Selecting a crystal by band gap among crystals of space group Cm

The aim is to find, among 10 crystals of space group Cm, one with a band gap of 0.892 eV, within 0.070 eV. Candidates are calculated one at a time with MS2 in VASP. Before these calculations, all structures were relaxed with PBE. The table lists the mean atomic mass of each candidate, which is already known.

```
candidate,mean atomic mass (u)
In2AsP,84
InBN2,38
NiH4BrClO2,23
Al3GaB2P6,30
Sr2ZnPdSi6,52
Al5InAs5P,55
Ta2NbN3,83
Al3Ga2InP6,43
SiGe11,69
Al3Ga3Bi2SbAs3,88
```

Guiding the choice here is a trend from earlier results for crystals of space group Cm, in which a higher mean atomic mass mostly comes with a smaller band gap.

The search begins with In2AsP, which gives 0.344 eV.

Too low. Next comes SiGe11, whose mean atomic mass is lower at 69 u, and it gives 0.287 eV.

With SiGe11, the result moved away from the target, against expectation from mean atomic mass. Other factors play a part, and the search goes on. Sr2ZnPdSi6 follows, as its mean atomic mass of 52 u is lower and the last result was too low. The result is 0.000 eV.

Sr2ZnPdSi6 moved the result away from the target. Mean atomic mass is evidently not the only factor, and the search continues. Since the result is too low, Al3GaB2P6 is chosen for its lower mean atomic mass (30 u). It gives 1.150 eV.

The last two results, joined by a straight line, suggest a mean atomic mass near 35 u. Next is InBN2 (38 u), the closest remaining, with 0.898 eV.

That value lies within the tolerance, and the search among crystals ends here after five runs.